Finding the thickness of a film with (10-10) faces that gives CdTe (wurtzite) the wanted minimum direct gap

We're searching for the thickness of a film with (10-10) faces that gives CdTe (wurtzite) a minimum direct gap of 1.565 eV, plus or minus 0.030 eV, by running r2SCAN in VASP 6.6.1 at several settings. The set of possible runs is limited to 4, 7.9, 11.9 and 15.9 Å.

Starting at 11.9 Å, the result is 1.659 eV.

That's too high, but one run doesn't tell us which way to go, so we try 7.9 Å next. It gives 1.798 eV.

That step went the wrong way, so we go to the other side, to 15.9 Å. It gives 1.553 eV.

That is within the tolerance, so the search ends here, after three runs.